We are looking among 14 crystals that contain ruthenium for one with a volume per atom of 11.693 Å³, give or take 0.100 Å³. Each candidate is calculated separately with LDA in VASP. Listed below is the known mean atomic mass for each of the candidates.

```
candidate           mean atomic mass (u)
Ru2Ge3 (P-4c2)                     84.01
Al3NiRu2 (Cmmm)                    56.96
Zr2Ru2AsP (P-6)                    81.75
HfTiRu2N2 (P4mm)                   76.09
La2TiRuO6 (P4/mmm)                 52.28
Al2PdRu (P4/mmm)                   65.36
GaRu (CsCl type)                   85.40
NbPtIrRu (P4mm)                   145.32
Ti2TaRu3 (P4/mmm)                  96.65
RuSe2 (Pa-3)                       86.34
TiRu (CsCl type)                   74.47
TaCoAgRu (Pmmm)                   112.21
RhRu (P2/m)                       101.99
RuW (WC type)                     142.45
```

Earlier results for crystals that contain ruthenium show that those with a higher mean atomic mass mostly have a larger volume per atom. We use this to choose the next candidate.

The first calculation, for Ti2TaRu3, gives a volume per atom of 14.263 Å³. Above the target, so a lower mean atomic mass is next: Al3NiRu2 with 56.96 u. Result: 12.499 Å³. That is too high, so the next pick has a lower mean atomic mass: La2TiRuO6, at 52.28 u. It gives 11.743 Å³. That matches the target 11.693 Å³ within the tolerance, so this is the crystal we wanted.